The question is this. At which thickness of a film with (110) faces does the mean nearest-neighbour distance of AgGaS2 (I-42d) reach 2.3178 Å, within 0.0010 Å? We answer it with calculations using PBEsol in GPAW 26.7.0. The choice is restricted. Runs are possible at 6, 8, 10 and 12 Å, and not at values in between.

The search begins at 12 Å, and this run gives 2.3245 Å. The first setting tried was the outermost one available. The value it produced was too high. Only one direction is left open. The next run uses 8 Å and returns 2.3099 Å. With the target between the results at 8 Å and 12 Å, the obvious next step is 10 Å. It yields 2.3177 Å. That value is near enough to the target, so we stop after three runs.